## The share of Bi replaced by Sb required for a given formation energy of CuBiS2 (Pnma)

The formation energy of CuBiS2 (Pnma) depends on the share of Bi replaced by Sb. The setting at which it reaches -0.367 eV/atom, within 0.002 eV/atom, is located here by calculations with r2SCAN in the unnamed code. Calculations can be performed only at the following settings: 0, 25, 50, 75 and 100 %.

The search begins at 0 %, where the value obtained is -0.379 eV/atom. The first run used a setting at one end of the available range, and its result was too low. Only settings on one side therefore remain, and the next run uses 50 %, which gives -0.357 eV/atom.

According to a straight line through the last two points, the target lies at about 27 %. Of the available settings, 25 % is nearest. It yields -0.367 eV/atom. This value lies within the tolerance, so no further runs are needed.